The mean nearest-neighbour distance of BP (zinc blende) depends on the share of P replaced by N. Which share of P replaced by N gives 1.7501 Å, within 0.0200 Å? GFN1-xTB calculations in tblite 0.8.0 are used to find out. Runs are available only at 0, 25, 50, 75 and 100 %.

Starting at 100 % gives 1.5640 Å.

The first run sat at an extreme setting and came out too low. That leaves settings on one side only. 50 % is next. It gives 1.7477 Å. This is within the tolerance. The search ends.